Screening of nitrogen-doped crystals by substitution energy

A crystal with a substitution energy of 5.0 eV, to within 0.2 eV, is to be found among 11 nitrogen-doped crystals. Each candidate is calculated in turn with PBE in VASP. Earlier calculations provide the change in volume per atom of every candidate. The values are shown below.

```
candidate   crystal structure                     defect  change in volume (%)
HfSi5C6                    Pm  N-doped, cell of 24 atoms                 −0.82
GaInCdO4                 Imma  N-doped, cell of 28 atoms                  0.38
ZrNb3Si2C6               P3m1  N-doped, cell of 36 atoms                 −0.50
Ta4C3                     R3m  N-doped, cell of 28 atoms                 −0.32
MoB2                 P6_3/mmc  N-doped, cell of 48 atoms                 −0.07
Si4GeC                     Cm  N-doped, cell of 36 atoms                  0.18
TaVC                     P3m1  N-doped, cell of 27 atoms                 −0.42
TaAlPb2O6              P4/mmm  N-doped, cell of 30 atoms                  0.31
ZrP2O7                   Pa-3  N-doped, cell of 40 atoms                  0.21
ZrHfO4                  P-4m2  N-doped, cell of 24 atoms                  0.73
Si3GeC2                Cmc2_1  N-doped, cell of 24 atoms                  0.20
```

A trend known from earlier results for nitrogen-doped crystals was used: a larger change in volume per atom mostly goes with a higher substitution energy.

The calculation for the first candidate, N-doped MoB2, yields 4.3 eV.

A crystal with a larger change in volume per atom is required, as the last value is too low. N-doped Si4GeC, whose change in volume per atom is 0.18 %, yields −0.4 eV.

For N-doped Si4GeC, the value moves away from the target, which shows that the change in volume per atom is not the only factor. The search is continued nonetheless. Since the value is too low, a candidate with a larger change in volume per atom is chosen. N-doped ZrHfO4 (0.73 %) gives 5.5 eV.

With the result too high, N-doped GaInCdO4 is taken next, as its change in volume per atom of 0.38 % is smaller. It gives 4.9 eV.

The target of 5.0 eV is matched within the tolerance by this crystal, and the search was closed after four runs.